For TiO2 (I4_1/amd), we look for the thickness of a film with (101) faces giving a minimum direct gap of 2.72 eV, accepting results within 0.03 eV. The calculations use PBEsol in GPAW 26.7.0. Before these calculations, all structures had been relaxed with HSE06. The permitted settings are fixed at 3.5, 7, 10.5 and 14 Å, and no other values can be requested.

The first run, at 10.5 Å, gives 2.89 eV.

The value is above the target. With only one point, the direction is not yet known, so the next run is at 14 Å, giving 2.73 eV.

The result is close enough to 2.72 eV, and the search stops here after two runs.